We look for the biaxial strain in the (100) plane at which MoB (I4_1/amd) has a mean nearest-neighbour distance of 2.0978 Å. A deviation of up to 0.0010 Å is accepted. The calculations use PBEsol in VASP 6.6.1. Calculations are available only at 0, +1, +2 and +3 %.

At 0 %, the first run gives 2.0836 Å. At this point the value is too low. The relevant fact is that stretching a crystal usually moves its atoms apart. This points to +2 % as the next setting. The run gives 2.0951 Å. The direction was right, but the step was too short. We go further, to +3 %. This gives 2.1012 Å. The settings +2 % and +3 % are neighbours. The target of 2.0978 Å lies between their results. Neither result is within the tolerance. The closer one comes from +2 %, with 2.0951 Å. A straight line between the two results reaches the target at about +2.4 %.